Calculations with r2SCAN in VASP 6.6.1 are used to find, among 8 crystals of space group I-42m that contain arsenic, one with a Young's modulus of 104 GPa within 2 GPa. Each calculation treats a single candidate.

Earlier calculations provide the formation energy for all candidates. These values are collected below.

```
candidate   formation energy (eV/atom)
In2CdSnAs4                     −0.2980
Al4AsP3                        −0.7161
Ga2CdPbAs4                     −0.2342
Ga2CdGeAs4                     −0.2939
Ga2CdSnAs4                     −0.3064
In2CdSiAs4                     −0.2944
Ga2CdSiAs4                     −0.3202
Ga4AsP3                        −0.5020
```

Within crystals of space group I-42m that contain arsenic, those with a higher formation energy have in earlier results mostly shown a lower Young's modulus. The next candidate is chosen with this in mind.

1. The first calculation, for Ga4AsP3, yields a Young's modulus of 136 GPa.
2. This is too high, so a crystal with a higher formation energy is taken next: Ga2CdGeAs4, with a formation energy of −0.2939 eV/atom. It gives 97 GPa.
3. A linear estimate from the last two results puts the target near a formation energy of −0.3313 eV/atom. The closest remaining candidate is Ga2CdSiAs4, with −0.3202 eV/atom, which yields 103 GPa.

This crystal is therefore the one sought, and the search ends.